To establish the biaxial strain in the (0001) plane at which the band gap of GaInO3 (R-3) equaled 3.64 eV to within 0.01 eV, a series of GLLB-SC calculations was run in GPAW 26.7.0. All calculations used structures previously relaxed with r2SCAN. Only the settings -0.5, 0, +0.5 and +1 % were available for the calculations.

The search began at 0 %, which gave 3.70 eV. The result exceeded the target. Since one run could not indicate the direction, a further run followed at +0.5 %, which gave 3.64 eV. The result was accordingly accepted as matching the target of 3.64 eV, and the search was stopped.